**Choice of a crystal among crystals of space group I4/mmm by formation energy**

The task is to find, among 12 crystals of space group I4/mmm, one with a formation energy of -2.138 eV/atom within 0.080 eV/atom. Candidates are calculated one by one with r2SCAN in the unnamed plane-wave code.

The mean atomic mass of the candidates, known in advance, is listed below.

| candidate | mean atomic mass (u) |
|---|---|
| YSc4N5 | 33.9 |
| ZrCu2Si2 | 54.9 |
| LaN2 | 55.6 |
| Ta3Nb2 | 145.7 |
| BaRu2As2 | 97.9 |
| HfTi3O8 | 37.5 |
| Al4Co2CuRu | 48.8 |
| Ti2NbCN2 | 38.1 |
| Sc3Ga2N5 | 34.4 |
| TaNbGe | 115.5 |
| Ta3W2 | 182.1 |
| TaW5Mo2 | 161.5 |

Earlier results for crystals of space group I4/mmm show that those with a higher mean atomic mass mostly have a higher formation energy. This guides the choice among the candidates.

The search starts with BaRu2As2, which gives -0.820 eV/atom.

This is too high, so the next candidate has a lower mean atomic mass: Sc3Ga2N5, at 34.4 u. It gives -1.316 eV/atom.

To lower the result, a crystal with a lower mean atomic mass is taken: YSc4N5 (33.9 u). Its result is -2.100 eV/atom.

Its result meets the target of -2.138 eV/atom within the tolerance, and the search among the crystals ends.